## Search among crystals of space group R-3 for a specified formation energy

This search concerns 13 crystals of space group R-3, of which one with a formation energy within 0.0800 eV/atom of -2.3545 eV/atom is to be found. Each candidate is evaluated separately in GPAW 26.7.0 with PBEsol. The volume per atom of each candidate is known from earlier calculations and is listed below.

| candidate | volume per atom (Å³) |
|---|---|
| Cu3BiS3 | 18.051 |
| Cu2WSnO6 | 10.914 |
| FeMo6Se8 | 19.017 |
| NiMo6Se8 | 18.893 |
| TiCu2WO6 | 10.359 |
| TiGeO3 | 13.994 |
| Ti2SnPbO6 | 15.299 |
| KAsF6 | 14.344 |
| Pd3PtSe8 | 19.317 |
| LiNbS3 | 18.988 |
| MnBO3 | 8.781 |
| ZnSiO3 | 9.056 |
| TiSn3O8 | 10.676 |

In earlier results for crystals of space group R-3, the volume per atom and the formation energy mostly rise together: a larger volume per atom goes with a higher formation energy. This trend is used in selecting the next candidate.

The search begins with LiNbS3, giving -1.0375 eV/atom. To bring the value down, the search moved to a smaller volume per atom: TiGeO3, with 13.994 Å³, gave -2.3240 eV/atom. A suitable crystal has been found in TiGeO3, with -2.3240 eV/atom, after two runs in total.